Among 10 crystals of space group C2/m, one with a minimum direct gap of 5.048 eV, within 0.200 eV, is wanted. Calculations with r2SCAN+SOC in the unnamed code treat one candidate at a time. The crystal structures had been relaxed beforehand with a different method, r2SCAN. The candidates and their known mean atomic masses appear in the table.

```
candidate      mean atomic mass (u)
Lu2Si2O7                      47.10
AlGa2N3                       34.74
Y2AlN3                        41.14
AlIn2N3                       49.77
LaCN                          54.98
Sc2Si2O7                      23.46
ScAlN2                        24.99
Ba2SrCaLi4Bi4                105.50
YAlN2                         35.98
Y2Si2O7                       31.45
```

Among crystals of space group C2/m, a higher mean atomic mass has in earlier results mostly gone together with a smaller minimum direct gap. The search draws on this tendency. The search starts with ScAlN2. The result is 1.609 eV. The value lies below the target. A lower mean atomic mass is called for, and Sc2Si2O7, at 23.46 u, gives 5.130 eV. This meets the target of 5.048 eV within the tolerance. The crystal sought has been found after two runs.